This search looks for the pressure giving Ca3BiN (Pm-3m) a lattice parameter a of 4.816 Å, with a tolerance of 0.003 Å. Each run is a PET-OMAD-S calculation in UPET. Worth bearing in mind that runs are limited to 0, 0.5, 1 and 2 GPa.

At 0 GPa the calculation returns 4.844 Å. Because pressure usually shortens the lattice parameters, and the current value is too high, 1 GPa is the setting to try next. It gives 4.817 Å. That is within the tolerance of the target, so the search stops here after two runs.